There are 14 crystals of space group R3 that contain oxygen to choose from. The aim is a volume per atom of 12.9 Å³, within 0.2 Å³. Candidates are calculated one after the other with CHGNet 0.3.0 in the chgnet package. We already know the mean atomic mass of all candidates. It is listed below.

| candidate | mean atomic mass (u) |
|---|---|
| Sc2TiBiO6 | 44.3 |
| ScFeBi2O6 | 61.5 |
| ScMn2BiO6 | 46.0 |
| Na2TiWO6 | 37.4 |
| Mg2TaMoO6 | 42.2 |
| MgTi2NiO6 | 27.5 |
| Ti2ZnNiO6 | 31.6 |
| Ga3InO6 | 42.0 |
| Ti2FeNiO6 | 30.6 |
| WSi3Pb3O12 | 56.9 |
| LuAl2GaO6 | 39.5 |
| Ti3NiO6 | 29.8 |
| KLiTa2O6 | 50.4 |
| KNiP3O9 | 23.9 |

Among crystals of space group R3 that contain oxygen, a higher mean atomic mass mostly goes with a larger volume per atom. We use this to guide the search.

The starting candidate is Ti3NiO6. The value obtained is 10.5 Å³.

The value is too low. A higher mean atomic mass is called for, so Ga3InO6 comes next (42.0 u). The result is 10.8 Å³.

Too low. We move to a higher mean atomic mass and select WSi3Pb3O12, with 56.9 u. There the value is 17.1 Å³.

The last two results define a straight line. It reaches the target at a mean atomic mass of about 47.0 u. Among those left, ScMn2BiO6 is closest, at 46.0 u, and gives 12.3 Å³.

On a linear estimate, the target corresponds to a mean atomic mass of about 47.4 u. The nearest remaining candidate is KLiTa2O6, with a mean atomic mass of 50.4 u. It yields 12.9 Å³.

The result matches the target of 12.9 Å³. This crystal is the one sought.